### Finding the pressure at which BaTiO3 (P4mm) reaches a target minimum direct gap

The minimum direct gap of BaTiO3 (P4mm) is to be brought to 2.61 eV, within 0.01 eV. The required pressure is found by runs with rSCAN, done in Quantum ESPRESSO. For the structures, an earlier relaxation with PBEsol was used. The runs are limited to 0, 2, 4 and 8 GPa.

First, 0 GPa is tried. It gives 2.71 eV.

Too high a value was returned by the first run. That run had been made at an extreme setting. For this reason the remaining candidates all lie on one side, and 4 GPa is taken next. The result is 2.61 eV. With this, the tolerance is met after two runs. No further runs are made.